Calculations with PBEsol in VASP 6.6.1 determine the share of O replaced by S at which the longitudinal speed of sound of BPO4 (I-4) comes to 6.8 km/s, within 0.1 km/s. Runs are available only at 25, 50, 75 and 100 %.

The search starts at 75 %, which gives 6.0 km/s. Too low, but the direction is not yet known, so the next run is at 25 %. It gives 6.8 km/s. The value is close enough to the target, so no further run is needed. The search took two runs.